# Selection among crystals of space group Pmm2 by minimum optical phonon frequency

The search covers 11 crystals of space group Pmm2. Its aim is a minimum optical phonon frequency of 87.41 cm⁻¹, within 3.00 cm⁻¹. Each step is one calculation with PET-OMat-S in UPET. Earlier calculations provide the bulk modulus for all candidates. The table gives them.

\begin{tabular}{lr}
\hline
candidate & bulk modulus (GPa) \\
\hline
Mn2Ni4PdPt & 159 \\
Ni3Cu2AgSn2 & 125 \\
Ti2Ni3PdSi2 & 166 \\
TiWGe2 & 155 \\
In2Au2SbAs2P & 49 \\
Mn2Fe3Pt3 & 260 \\
CaMgAsBr & 23 \\
DyZrHf2 & 79 \\
MnFe2Co3Ni6 & 179 \\
Sr2Cu2SiGe & 50 \\
Sc2HfNbAg4 & 96 \\
\hline
\end{tabular}

This search draws on earlier results for crystals of space group Pmm2. In those, the minimum optical phonon frequency was mostly higher when the bulk modulus was higher. The next candidate is chosen accordingly. Candidate one is Sc2HfNbAg4. The calculated value is 41.89 cm⁻¹. The target is higher. Hence MnFe2Co3Ni6 is tried, whose bulk modulus is higher at 179 GPa. Its value is 114.47 cm⁻¹. The linear estimate from the last two results is a bulk modulus of roughly 148 GPa. TiWGe2, with 155 GPa, is the closest of those left, and its result is 123.17 cm⁻¹. The result for TiWGe2 moved away from the target. This runs against the rule of thumb. So the bulk modulus is not all that counts. The search goes on. As the result is above the target, Ni3Cu2AgSn2 was chosen next for its lower bulk modulus (125 GPa). This gives 85.84 cm⁻¹. This crystal is the one that was looked for.